The goal was to find, among 10 gallium vacancies, a crystal with a defect formation energy of 8.2 eV, give or take 0.3 eV. Candidates were calculated one by one with SevenNet-l3i5+D3(BJ) in SevenNet. Below are the candidates together with their outward shift of the neighbours, as found in earlier calculations.

```
candidate,crystal structure,defect,mean outward shift of neighbours (Å)
AlGaO3,R-3,"Ga vacancy, cell of 39 atoms",0.110
ScGa3O6,Cm,"Ga vacancy (site 1 of 3), cell of 29 atoms",0.152
Ga4TeSe2S,P3m1,"Ga vacancy (site 4 of 4), cell of 31 atoms",-0.237
Al2Ga5InN8,I-4m2,"Ga vacancy (site 1 of 2), cell of 31 atoms",0.151
GaInSeS,–,"Ga vacancy, sheet, cell of 35 atoms",-0.616
GaBP2,R3m,"Ga vacancy, cell of 27 atoms",-0.284
AlGa3As2P2,P3m1,"Ga vacancy (site 3 of 3), cell of 31 atoms",-0.253
AlGaInN3,P3m1,"Ga vacancy (site 1 of 2), cell of 35 atoms",0.267
Ga5InP6,Cm,"Ga vacancy (site 4 of 5), cell of 23 atoms",-0.296
MgGa2O4,spinel,"Ga vacancy, cell of 27 atoms",0.196
```

This rule held for gallium vacancies in earlier results: those with a larger outward shift of the neighbours mostly had a higher defect formation energy. It shaped the order of the search.

The first candidate was the Ga vacancy in AlGa3As2P2, with a defect formation energy of 2.9 eV. The result fell short, so a crystal with a larger outward shift of the neighbours came next. The Ga vacancy in ScGa3O6, at 0.152 Å, gave 8.4 eV. This was the crystal in question, since its value lay within the tolerance of the target.